Which of 14 films with (010) faces has an ionisation energy of 4.52 eV, within 0.10 eV? I calculate the ionisation energy with PBE in VASP, one candidate at a time. From earlier calculations I already have the mean nearest-neighbour distance for every candidate:

| candidate | crystal structure | film | mean nearest-neighbour distance (Å) |
|---|---|---|---|
| Sb4Te3Se3(010) | C2/m | 4.2 Å | 2.666 |
| MgSiSb2(010) | Pna2_1 | 13.5 Å | 2.639 |
| Zn2CdO3(010) | Imm2 | 15.3 Å | 2.006 |
| TiSiO4(010) | Cmmm | 6.4 Å | 1.798 |
| Al3SbAsP(010) | Imm2 | 8.2 Å | 2.454 |
| AlGaInAs3(010) | Cm | 8.3 Å | 2.501 |
| Ba2LaNbO6(010) | C2/m | 12.3 Å | 2.179 |
| Sc3InN4(010) | P2_1/m | 6.5 Å | 2.098 |
| Cd3TeSeS(010) | Imm2 | 8.9 Å | 2.620 |
| Pb6SeS5(010) | C2/m | 12.8 Å | 2.788 |
| SiO2(010) | Cc | 8.8 Å | 1.581 |
| MgZn2O3(010) | Imm2 | 4.9 Å | 1.904 |
| Zr2SnO6(010) | – | 8 Å, Sn at the surface | 2.027 |
| Li2TaNbO6(010) | Amm2 | 13.3 Å | 1.898 |

Earlier results for films with (010) faces show that those with a larger mean nearest-neighbour distance mostly have a smaller value of ionisation energy. I use this to choose the next candidate.

The first candidate is AlGaInAs3(010), with an ionisation energy of 5.08 eV.

The result is above the target. Next is Sb4Te3Se3(010), with a larger mean nearest-neighbour distance of 2.666 Å, which gives 5.13 eV.

The result for Sb4Te3Se3(010) moved away from the target, against the rule of thumb, so the mean nearest-neighbour distance is not all that counts. I continue the search. Since the value is too high, a larger mean nearest-neighbour distance is looked for. Pb6SeS5(010) (2.788 Å) is chosen and gives 4.59 eV.

This crystal meets the target, and I end the search.